**A crystal with the wanted band gap among films that contain zinc**

We looked for a crystal with a band gap of 1.726 eV, give or take 0.100 eV, among 12 films that contain zinc. Candidates were calculated one by one with PBEsol in Quantum ESPRESSO.

The table below lists the mean nearest-neighbour distance of each candidate, as found in earlier calculations.

| candidate | crystal structure | film | mean nearest-neighbour distance (Å) |
|---|---|---|---|
| Sc2ZnPb(110) | P4/mmm | 7.4 Å | 2.9196 |
| ZrZnO3(11-20) | R3c | 10.6 Å | 1.9664 |
| TiZn(110) | CsCl type | 6.6 Å | 2.6607 |
| CaZnF4(010) | Cmmm | 10.6 Å | 2.0696 |
| Zn5Te3Se2(11-20) | R3m | 8.4 Å | 2.4929 |
| ZnSnP2(110) | I-42d | 7.9 Å | 2.3748 |
| ZnNi(110) | P4/mmm | 9.4 Å | 2.4490 |
| Zn2CdSe3(11-20) | P3m1 | 4.1 Å | 2.4025 |
| ZnBe3Se2S2(11-20) | R3m | 5.4 Å | 2.1221 |
| ZnIn4P4S(11-20) | R3m | 6.2 Å | 2.4494 |
| Na2ZnGeO4(110) | C222_1 | 10.9 Å | 1.8979 |
| SrZnCuGe2(100) | I-4m2 | 4.2 Å | 2.5836 |

The choice is guided by earlier results for films that contain zinc, where the band gap is mostly smaller when the mean nearest-neighbour distance is larger.

1. Starting with TiZn(110), we get 0.000 eV.
2. The result is below the target, so the next candidate should have a smaller mean nearest-neighbour distance. ZnSnP2(110), with 2.3748 Å, comes out at 0.626 eV.
3. That is too low, so next comes a crystal with a smaller mean nearest-neighbour distance: ZnBe3Se2S2(11-20), at 2.1221 Å. It gives 1.806 eV.

That fits, so the search stops with this crystal.